Runs with EAM in LAMMPS 22 Jul 2025 are used to find the pressure at which AlNi (CsCl type) reaches a density of 6.258 g/cm³. A deviation of up to 0.010 g/cm³ is accepted. Runs are possible only at 0, 2.5, 5 and 7.5 GPa.

A run at 7.5 GPa comes first. It gives 6.535 g/cm³.
So far the result is too high. Since pressure raises the density, the next run uses 2.5 GPa. The result is 6.359 g/cm³.
By a linear estimate, the target lies at about -0.4 GPa. The next run is at 0 GPa, the nearest available setting. It yields 6.264 g/cm³.
This is close enough to the target of 6.258 g/cm³. The search is complete.